We want to find the shear strain between [110] and [001] at which AlAs (zinc blende) has a band gap of 1.82 eV, give or take 0.02 eV. To do so, we run calculations with G0W0@PBE in ABINIT. The atomic positions and cell shapes come from an earlier relaxation with PBEsol, a different method from the one used for the values themselves. It helps to keep in mind that the calculations cover just 0, +2.25, +4.5 and +6.75 %, and nothing beyond these settings.

We begin at 0 %, which gives 2.07 eV. The first run already used a setting at one end of the available range, and its result came out too high. That leaves only settings on one side to try, so the next run uses +4.5 %. It gives 1.81 eV.

This result is within the tolerance, which brings the search to an end. An interpolation between the runs suggests that the value would be exactly 1.82 eV at about +4.33 %.